Goal: among 11 crystals of space group Cm, find one with an effective hole mass of 0.57 mₑ (tolerance 0.02 mₑ). Each candidate is calculated separately in the unnamed code at the r2SCAN level.

Listed here: minimum direct gap for every candidate, taken from earlier calculations.

```
candidate     minimum direct gap (eV)
AlGa2In2P5                        1.8
Al6SbAs3P2                        1.9
Mg2Zn4Te3S3                       1.2
AlGaIn2Se6                        1.2
Al2Ga3InSb6                       0.4
AlGa3P2N2                         0.8
Zn3HgSe4                          1.0
In5BP6                            0.9
HfTi2Pb3O9                        3.0
AlGaIn2Sb3As                      0.4
Mg4Te3S                           2.5
```

Earlier results for crystals of space group Cm show that those with a larger minimum direct gap mostly have a larger effective hole mass. This guides the choice.

The first calculation, for Mg2Zn4Te3S3, gives 0.37 mₑ. The result lies below the target. The next candidate therefore has a larger minimum direct gap: Al6SbAs3P2, at 1.9 eV, which gives 0.33 mₑ. The result for Al6SbAs3P2 moved away from the target, against the rule of thumb. So the minimum direct gap is not all that counts. To bring the value up, Mg4Te3S is chosen (minimum direct gap 2.5 eV, larger). Result: 0.57 mₑ. It meets the target of 0.57 mₑ. This is the crystal sought.